We want the biaxial strain in the (100) plane at which Si3Ge4Sn3 (Cm) has a volume per atom of 26.264 Å³, give or take 0.040 Å³. The runs below use GFN1-xTB in tblite 0.8.0. Only the following settings are available for the runs: -1.6, -0.8, 0, +0.8 and +1.6 %.

Starting at 0 %, the run gives 25.851 Å³. The value so far is too low. Since stretching a crystal usually gives it more volume, the next setting to try is +0.8 %, and that gives 26.067 Å³. From the last two results, a straight line hits the target at roughly +1.53 %. The nearest setting, +1.6 %, gives 26.288 Å³. That is within the tolerance, so the search stops here.